# Matching a chosen minimum optical phonon frequency within crystals that contain boron

This search goes through 12 crystals that contain boron one at a time, calculating the minimum optical phonon frequency with PET-OMat-S in UPET, until one reaches 101 cm⁻¹ within 8 cm⁻¹.

The bulk modulus of each candidate is known from earlier calculations:

| candidate | bulk modulus (GPa) |
|---|---|
| TaB2 (P6/mmm) | 292.4 |
| Fe2CoNiB4 (Pm) | 269.2 |
| InB2AsP2 (P3m1) | 94.6 |
| YPt4B (P6/mmm) | 181.8 |
| InBN2 (P-4m2) | 198.5 |
| NbMnB2 (Amm2) | 236.6 |
| Ag2B (Pnnm) | 99.3 |
| FeWB8 (C2/m) | 264.2 |
| HfWB (P3m1) | 186.2 |
| Zr2MnMoB8 (Pmmm) | 248.3 |
| VZn2BO6 (R3) | 128.3 |
| GaB5P6 (P31m) | 134.7 |

Earlier results for crystals that contain boron show that those with a higher bulk modulus mostly have a higher minimum optical phonon frequency, which guides the choice here. The first candidate is NbMnB2, and its minimum optical phonon frequency comes out as 228 cm⁻¹. Too high. Moving to a lower bulk modulus, we try GaB5P6 (134.7 GPa), which gives 150 cm⁻¹. Since that is too high, Ag2B is run next for its lower bulk modulus (99.3 GPa). It gives 38 cm⁻¹. The last two results, joined by a straight line, point to a bulk modulus of about 119.2 GPa. Running VZn2BO6 (128.3 GPa), the nearest remaining, gives 104 cm⁻¹. That is the one. Four runs in all.